This search looks for the biaxial strain in the (11-20) plane at which the minimum direct gap of ScZnInO4 (R3m) hits 1.597 eV to within 0.009 eV, using LDA as implemented in CP2K. Keep in mind that the geometries were taken from an r2SCAN relaxation done beforehand. The setup allows runs at 0, +0.75, +1.5 and +2.25 % and at nothing in between.

We start at 0 % and get 1.714 eV.

Because the first run already used an extreme setting and its value was too high, the search can only move in one direction. We tried +1.5 % next, which gives 1.599 eV. The result lies within the tolerance, and we stop the search at this point.